Question: which of 12 crystals that contain cadmium has a band gap of 2.8 eV, within 0.1 eV? The band gap is calculated one candidate at a time with mBJ in VASP. Structures were relaxed beforehand with PBE. The table lists the mean atomic mass, known beforehand, for each candidate.

| candidate | mean atomic mass (u) |
|---|---|
| Zn6CdO7 (Imm2) | 44.05 |
| MgCd3Te4 (P3m1) | 108.99 |
| Zn6CdHgSe8 (Cm) | 83.57 |
| CdTe (wurtzite) | 120.00 |
| ZnCdTeSe (P3m1) | 96.09 |
| MgCdSn2O6 (R3) | 47.01 |
| ZrHfCd2O6 (R3) | 59.05 |
| Cd5TeSe2S2 (I-4m2) | 91.17 |
| MgCdSe2 (P3m1) | 73.66 |
| K2CdAu4S4 (Ibam) | 100.61 |
| MgCd3Se4 (P3m1) | 84.68 |
| MgCd3S4 (P3m1) | 61.22 |

For crystals that contain cadmium, earlier results link mean atomic mass and band gap: where the mean atomic mass is higher, the band gap is mostly smaller. This sets the order of the search. Run 1, MgCd3Se4: 2.1 eV. Too low, so a crystal with a lower mean atomic mass is next: MgCd3S4 (mean atomic mass 61.22 u). It gives 2.9 eV. That is within the tolerance around the target of 2.8 eV, so this crystal is the answer. The search took two runs.